The biaxial strain in the (0001) plane is sought at which the volume per atom of MgGeN2 (P3m1) comes to 12.220 Å³, to within 0.050 Å³. Runs use PBEsol with VASP. The entries for this crystal cover -3, -1.5, 0, +1.5 and +3 % and no other settings.

First run: 0 %, giving 11.971 Å³. The value so far is too low. Since stretching a crystal usually gives it more volume, the next run uses +1.5 %, which gives 12.242 Å³. This is within the tolerance of the target, and the search ends after two runs. The runs, interpolated, place exactly 12.220 Å³ near +1.38 %.